Which of 11 crystals with the zinc-blende structure has a band gap of 0.349 eV, to within 0.030 eV? To answer this, candidates are calculated one after another with LDA, using Elk. Structural relaxation had been carried out in advance with r2SCAN, and the resulting geometries were used as given. The known values of mean atomic mass for the candidates are collected in the table below.

| candidate | mean atomic mass (u) |
|---|---|
| CuBr | 71.7 |
| CdSe | 95.7 |
| GaAs | 72.3 |
| NbS | 62.5 |
| HfN | 96.2 |
| BeO | 12.5 |
| TiC | 29.9 |
| CdS | 72.2 |
| TiSb | 84.8 |
| InAs | 94.9 |
| HgSe | 139.8 |

For crystals with the zinc-blende structure, a higher mean atomic mass has mostly been accompanied by a smaller band gap in earlier results. This relation is used to direct the search. The search started from CuBr, for which the calculated band gap is 0.312 eV. The result lies below the target. Accordingly, TiC was selected, whose mean atomic mass of 29.9 u is lower. Its calculation yielded 0.364 eV. As this agrees with the target of 0.349 eV, the crystal in question is the one sought, found after two runs.